Locating a specified transverse speed of sound among crystals that contain aluminium

Which of 13 crystals that contain aluminium has a transverse speed of sound of 2.116 km/s within 0.100 km/s? Candidates are calculated one at a time with MACE-MPA-0 in MACE.

Known volumes per atom of the candidates, from earlier calculations, are as follows.

```json
[
  {"candidate": "Al8AsP7", "structure": "R3", "volume per atom (Å³)": 19.57},
  {"candidate": "AlFe3C", "structure": "Pm-3m", "volume per atom (Å³)": 10.51},
  {"candidate": "Al2CuAg", "structure": "P3m1", "volume per atom (Å³)": 15.48},
  {"candidate": "YScAl2O6", "structure": "P-3m1", "volume per atom (Å³)": 11.31},
  {"candidate": "Al7Si7Ge2", "structure": "P3m1", "volume per atom (Å³)": 22.94},
  {"candidate": "AlGaSbP", "structure": "P222_1", "volume per atom (Å³)": 24.88},
  {"candidate": "Ti4Al3Si5", "structure": "Cm", "volume per atom (Å³)": 14.79},
  {"candidate": "Al4In2As5P", "structure": "Cm", "volume per atom (Å³)": 24.81},
  {"candidate": "Al3Ga3In2N8", "structure": "P-4", "volume per atom (Å³)": 12.21},
  {"candidate": "CrAlNi6", "structure": "P4/mmm", "volume per atom (Å³)": 11.18},
  {"candidate": "Al2In2BiP3", "structure": "Pm", "volume per atom (Å³)": 25.95},
  {"candidate": "Y4Sc2AlInN8", "structure": "P1", "volume per atom (Å³)": 13.27},
  {"candidate": "Al4NiPt", "structure": "I422", "volume per atom (Å³)": 15.21}
]
```

Guide for crystals that contain aluminium: a larger volume per atom mostly means a lower transverse speed of sound, according to earlier results.

1. First run: Al4In2As5P, giving 2.698 km/s.
2. Since the value exceeds the target, Al2In2BiP3 is chosen next for its larger volume per atom of 25.95 Å³. Result: 2.027 km/s.

The target of 2.116 km/s is met by this crystal, and the search stops here.